Matching a required formation energy within a set of crystals that contain tantalum

Our goal is a crystal with a formation energy of -1.4462 eV/atom, allowing 0.0800 eV/atom either way. There are 12 crystals that contain tantalum to choose from, and each calculation, done with PBEsol in VASP 6.6.1, covers one of them. For each candidate, the mean nearest-neighbour distance is known from earlier calculations and is shown in the table.

```
candidate   structure  mean nearest-neighbour distance (Å)
TaNbSi2          R-3m                                2.550
TaNbBi2            Pc                                2.847
Ti2TaN3          Immm                                2.113
Ta2Cd2O7        Fd-3m                                2.046
TaNb2VSe10         Pm                                2.396
YTaGe2O6        Fm-3m                                2.171
ZrTaSi2        P2_1/m                                2.537
TaNb2N5        Cmc2_1                                1.991
Hf4Ta5VSi6         P3                                2.605
TaMoSi2          R-3m                                2.499
TiTaNbN3         Amm2                                2.180
TaCo4Mo         P-6m2                                2.436
```

For crystals that contain tantalum, earlier results show the mean nearest-neighbour distance and the formation energy mostly rising together, so a larger mean nearest-neighbour distance suggests a higher formation energy. That guides our choice. The first candidate is Ti2TaN3. Its formation energy comes out as -1.6984 eV/atom. This is too low, so a crystal with a larger mean nearest-neighbour distance is chosen next: TiTaNbN3, with a mean nearest-neighbour distance of 2.180 Å. It gives -1.4355 eV/atom. That matches the target of -1.4462 eV/atom, so the search ends with this crystal.